At which biaxial strain in the plane normal to [001] does the volume per atom of CdTe (zinc blende) reach 35.77 Å³, within 0.03 Å³? I answer this question with r2SCAN calculations in the unnamed plane-wave code. For this question, I am limited to 0, +0.5, +1, +1.5, +2, +2.5 and +3 %.

The first run, at 0 %, gives 35.25 Å³. My result is too low at this point. Since stretching a crystal usually gives it more volume, the next setting should be +1.5 %. It gives 35.57 Å³. From the last two runs, a straight line suggests about +2.44 %. I take +2.5 %, the nearest available setting, which gives 35.76 Å³. That meets the tolerance, and the search is complete.